Which of 9 crystals with the Heusler structure has a maximum zone-centre phonon frequency without LO shift of 147.52 cm⁻¹, within 9.00 cm⁻¹? We calculate the maximum zone-centre phonon frequency without LO shift one candidate at a time with PBEsol in GPAW 26.7.0. The candidates and their known mean atomic masses:

```
candidate  mean atomic mass (u)
Ag2AuSn                   132.9
LiIn2Pd                    85.8
SrCaHg2                   132.2
LiAgPd2                    81.9
LiAl2Pd                    41.8
KNa2As                     40.0
LiGa2Pd                    63.2
Cd2AgAu                   132.4
AlCu2Ag                    65.5
```

Among crystals with the Heusler structure, a higher mean atomic mass mostly goes with a lower maximum zone-centre phonon frequency without LO shift, according to earlier results. This guides our choice of candidates.

The search begins with KNa2As and obtains 160.73 cm⁻¹. That is too high, so we take a crystal with a higher mean atomic mass: LiAl2Pd, with 41.8 u. It gives 436.47 cm⁻¹. The rule of thumb fails for LiAl2Pd: its result moves away from the target. The mean atomic mass is not all that counts, and the search continues. Since the value is too high, we choose Cd2AgAu, with a higher mean atomic mass of 132.4 u, and obtain 133.17 cm⁻¹. Fitting a straight line to the last two results places the target at a mean atomic mass of about 128.1 u. SrCaHg2, at 132.2 u, is the closest of those left, and its result is 151.33 cm⁻¹. With this the target 147.52 cm⁻¹ is reached, and this crystal is our answer. The search uses four runs.